Calculations with optB86b-vdW in VASP, made for one candidate at a time, are to find which of 13 single layers has an ionisation energy of 5.962 eV, within 0.100 eV. The crystal structures had been relaxed beforehand with r2SCAN+D3(BJ). From earlier calculations, the band gaps of the candidates are as follows.

| candidate | band gap (eV) |
|---|---|
| Cd2I3Cl | 2.196 |
| PtSn2S6 | 1.472 |
| BiSbTe3 | 0.765 |
| Sn4TeSe4S3 | 0.695 |
| BiBrO | 2.454 |
| GaTe | 1.518 |
| AlClO | 5.943 |
| InSbS | 1.790 |
| NbI2O | 0.896 |
| GaSe | 2.018 |
| AsPTe3 | 0.415 |
| HfS2 | 1.293 |
| TiGeTe6 | 0.376 |

For single layers, previous results indicate that the ionisation energy is mostly higher where the band gap is larger. The search uses this to select candidates.

BiSbTe3 is taken first, with a result of 5.283 eV.

The value falls short of the target, so the search moves to a larger band gap, taking InSbS (1.790 eV). Its result is 5.495 eV.

Since the value is too low, Cd2I3Cl is chosen next for its larger band gap of 2.196 eV. It yields 6.427 eV.

By a linear estimate, a band gap of about 1.993 eV should meet the target. Among the remaining crystals, GaSe lies nearest with 2.018 eV. Its result is 5.942 eV.

With this result the search is complete after four runs, and this crystal is the one sought.